Searching among point defects in crystals that contain magnesium for a crystal with a chosen maximum gap near the Fermi level

Among 9 point defects in crystals that contain magnesium, one with a maximum gap near the Fermi level of 2.71 eV within 0.09 eV is sought. The calculations use HSE06 in the unnamed code, one candidate at a time. Earlier calculations already provide distance to the site's neighbours for all candidates, summarised in this table.

<table>
<tr><th>candidate</th><th>crystal structure</th><th>defect</th><th>mean distance to neighbours (Å)</th></tr>
<tr><td>MgCu2SiSe4</td><td>Pmn2_1</td><td>Sb-doped, cell of 32 atoms</td><td>2.63</td></tr>
<tr><td>Mg2Zn2HgSe5</td><td>I-4m2</td><td>P-doped, cell of 50 atoms</td><td>2.51</td></tr>
<tr><td>MgAg2SnTe4</td><td>I-42m</td><td>Zn-doped, cell of 40 atoms</td><td>2.71</td></tr>
<tr><td>Mg3Nb6O11</td><td>P-3m1</td><td>P-doped, cell of 40 atoms</td><td>2.42</td></tr>
<tr><td>Mg2GeO4</td><td>spinel</td><td>S-doped, cell of 56 atoms</td><td>2.10</td></tr>
<tr><td>MgHgTe2</td><td>I-42d</td><td>25% Ag</td><td>2.77</td></tr>
<tr><td>MgTe</td><td>wurtzite</td><td>Co-doped, cell of 48 atoms</td><td>2.67</td></tr>
<tr><td>Mg2ZnSe2S</td><td>Cmc2_1</td><td>Cu-doped, cell of 48 atoms</td><td>2.39</td></tr>
<tr><td>Mg3Pb4Se4S3</td><td>R3m</td><td>8.33% Sn</td><td>2.99</td></tr>
</table>

Guiding the choice is a rule from earlier results for point defects in crystals that contain magnesium: as distance to the site's neighbours rises, maximum gap near the Fermi level mostly falls.

For the first candidate, P-doped Mg3Nb6O11, the maximum gap near the Fermi level comes out at 0.39 eV. Since the result is too low, S-doped Mg2GeO4 is chosen next for its smaller distance to the site's neighbours of 2.10 Å, and it gives 3.85 eV. Since the result is too high, Cu-doped Mg2ZnSe2S is chosen next for its larger distance to the site's neighbours of 2.39 Å, and it gives 2.17 eV. With three runs completed, the search comes to an end without finding the wanted crystal. Both the results and the rule behind the search point to a distance to the site's neighbours between 2.10 Å and 2.39 Å. Among the candidates not yet computed, none has a value in that interval. The best result remains Cu-doped Mg2ZnSe2S's, with 2.17 eV.